This part searches for a value of the biaxial strain in its plane that brings the ionisation energy of Sb2Te3 (single layer) to 4.96 eV. Results within 0.02 eV count as a match. The method is PBE+D4, and the program is VASP. Results can be computed for -2, -1, 0, +1 and +2 %, but not for any other setting.

At -1 %, the first run gives 4.78 eV. The result is below the target. With only one run, the direction is not yet known. A second run at -2 % gives 4.63 eV. Following a straight line through the last two points, the target lies near +0.2 %. The next run is therefore at 0 %. It gives 4.91 eV. The last step went the right way but not far enough. The next run is therefore at +1 %, further on. It gives 4.97 eV. The target of 4.96 eV is met within the tolerance. The search took four runs. An interpolation between the runs gives about +0.83 % for exactly 4.96 eV.